This section searches 13 crystals of space group C2 for one with an effective electron mass of 0.41 mₑ to within 0.01 mₑ, calculating the effective electron mass of each candidate in turn with HSE06 in VASP. The candidates and their minimum direct gap, taken from earlier calculations:

```
candidate,minimum direct gap (eV)
In2Ag2TeSe3,0.960
Li2Ga2TeSe3,2.938
Si3Ge3N8,4.813
Ga2Au2TeS3,1.617
AlGa3Ag4S8,2.476
AlGa3Ag4Te8,1.346
Hf3Si3N8,2.964
Zn4SiSn3P8,2.081
Na2BiSbO4,2.210
Si3Sn3N8,2.939
Ga2Cu2TeS3,1.837
Li2Ga2TeS3,3.531
AlGa3Ag4Se8,1.616
```

Trend for crystals of space group C2 from earlier results: larger minimum direct gap, mostly larger effective electron mass. The search follows this trend.

The search begins with Hf3Si3N8, for which the calculated effective electron mass is 0.65 mₑ. Too high. Moving to a smaller minimum direct gap, AlGa3Ag4Te8 (1.346 eV) is calculated next and gives 0.11 mₑ. A straight line through the previous two results gives a minimum direct gap of about 2.245 eV for the target. Next is Na2BiSbO4 (2.210 eV), the nearest remaining, with 0.41 mₑ. This is within the tolerance of the target, so this crystal is the one sought.